### Which pressure gives CaSi2 (R-3m) the right c-axis Drude plasma energy

The question here is at which pressure the c-axis Drude plasma energy of CaSi2 (R-3m) reaches 3.01 eV, within 0.01 eV. We'll answer it with PBEsol calculations in the unnamed code. We can only run it at 0, 1, 2 and 4 GPa, so those are the settings to pick from.

The first run, at 0 GPa, gives 2.90 eV. Too low on the first try, and that was at the end of the range, so there is nothing further in that direction. We go to 1 GPa, which comes out at 2.93 eV. If you draw a straight line through the last two points, it reaches the target near 3.7 GPa. So we go to 4 GPa, the closest available, and get 3.01 eV. This result meets the target within the tolerance, and with three runs made, we're finished.